To find the share of W replaced by Mo for which the lattice parameter c of WSiGe (I4mm) is 8.1095 Å (within 0.0010 Å), I ran a series of PET-OMat-S calculations in UPET. Only 0, 25, 50, 75 and 100 % can be used as settings.

I started at 25 %, which gives 8.0916 Å.

This is below the target, and a single run does not show which way to go, so I made a second run at 50 %. It gives 8.0998 Å.

Drawing a straight line through the two most recent results puts the target at roughly 80 %. The nearest setting I can use is 75 %. It gives 8.1037 Å.

That moved the result toward the target without reaching it, so the next run was further along, at 100 %. It yields 8.1098 Å.

This falls within the tolerance, which ends the search after four runs.